The question here is at which share of In replaced by Al the mean nearest-neighbour distance of In (I4/mmm) reaches 3.008 Å, within 0.020 Å. We answer it with PBEsol calculations in VASP. Only the settings 0, 25, 50, 75 and 100 % can be computed, and the search is restricted to these values.

We start at 75 % and obtain 2.926 Å. Too low so far. We need a second point to see the trend, and a run at 100 % gives 2.827 Å.

A straight line through the last two runs reaches the target at about 54 %. The nearest available setting is 50 %, which gives 3.017 Å. The result lies within the tolerance, which completes the search after three runs.